For GePb5O8 (P-1), the biaxial strain in the (001) plane is sought at which the band gap comes to 2.108 eV (within 0.010 eV). Calculations with vdW-DF-cx in SIESTA 5.4.2 were used for this. The crystal structures had been relaxed beforehand with r2SCAN+rVV10, a different method from the one used here. The available settings are limited to -2, -1, 0, +1 and +2 %.

The initial run was done at -2 % and yields 2.300 eV. The first run was made at an extreme of the available settings, and its result was too high. Only settings on one side therefore remain, so 0 % was tried next. This gave 2.197 eV. The linear estimate based on the last two points is about +1.7 %. Since +2 % is the nearest setting that can be used, it was run next and yields 2.071 eV. A straight line through the last two runs reaches the target at about +1.4 %. The nearest available setting is +1 %, which gives 2.137 eV. The search ends without a match. The settings +1 % and +2 % are neighbours and bracket the target of 2.108 eV, yet both results lie outside the tolerance. +1 % comes closest, giving 2.137 eV, and linear interpolation places the target at about +1.4 %.

All runs described above are listed below in the order in which they were carried out.

```
strain (%)  band gap (eV)
-2                  2.300
0                   2.197
2                   2.071
1                   2.137
```